## Screening of point defects in crystals that contain oxygen for a target maximum gap near the Fermi level

The search concerned 13 point defects in crystals that contain oxygen. A maximum gap near the Fermi level of 1.102 eV, with a tolerance of 0.070 eV, was to be found, and the candidates were calculated one at a time at the PBE level with Quantum ESPRESSO.

Values of change in volume per atom from earlier calculations are collected below for all candidates.

```json
[
  {"candidate": "NaBiO3", "crystal structure": "R-3", "defect": "Mg-doped, cell of 30 atoms", "change in volume (%)": -2.6},
  {"candidate": "Mg2Zn3O5", "crystal structure": "R3m", "defect": "F-doped, cell of 30 atoms", "change in volume (%)": 2.1},
  {"candidate": "TiO2", "crystal structure": "I4_1/amd", "defect": "5% N, +2.4% biaxial strain in the (001) plane", "change in volume (%)": 0.3},
  {"candidate": "Ba2PbO4", "crystal structure": "I4/mmm", "defect": "5% F", "change in volume (%)": 1.6},
  {"candidate": "Ba2SrTi3O9", "crystal structure": "Pm", "defect": "5.56% N", "change in volume (%)": 1.8},
  {"candidate": "GaCuO2", "crystal structure": "P6_3/mmc", "defect": "25% Zn", "change in volume (%)": 0.9},
  {"candidate": "Mn3Cd2O8", "crystal structure": "P6_3mc", "defect": "N-doped, cell of 26 atoms", "change in volume (%)": 0.2},
  {"candidate": "SrTiO3", "crystal structure": "cubic perovskite", "defect": "25% V", "change in volume (%)": -1.3},
  {"candidate": "Si3GeO8", "crystal structure": "Pmmm", "defect": "6.25% Cl", "change in volume (%)": 10.4},
  {"candidate": "HfTi3O8", "crystal structure": "P2/m", "defect": "12.5% F", "change in volume (%)": 2.7},
  {"candidate": "ZnAl4CdO8", "crystal structure": "F-43m", "defect": "25% Ge", "change in volume (%)": 5.3},
  {"candidate": "MgZnO2", "crystal structure": "R3m", "defect": "Ni-doped, cell of 28 atoms", "change in volume (%)": -0.2},
  {"candidate": "ZrCd2O4", "crystal structure": "spinel", "defect": "Cl-doped, cell of 28 atoms", "change in volume (%)": 5.9}
]
```

In earlier results for point defects in crystals that contain oxygen, candidates with a larger change in volume per atom mostly showed a larger maximum gap near the Fermi level as well. The search is directed accordingly.

The first candidate was Ba2SrTi3O9 with 5.56% N, for which a maximum gap near the Fermi level of 0.351 eV was obtained.

A result below the target was obtained, so ZnAl4CdO8 with 25% Ge was selected, having a larger change in volume per atom of 5.3 %. The calculation gave 1.732 eV.

A linear estimate from the last two results placed the target at a change in volume per atom of about 3.7 %. The nearest candidate left was HfTi3O8 with 12.5% F (2.7 %), which gave 2.292 eV.

The result for HfTi3O8 with 12.5% F moved away from the target, contrary to the rule of thumb. The change in volume per atom is therefore not the only factor, and the search was continued. Since the last result was too high, a candidate with a smaller change in volume per atom was taken. For F-doped Mg2Zn3O5 (2.1 %), 1.077 eV was obtained.

This crystal meets the tolerance and is recorded as the result of the search, which required four runs.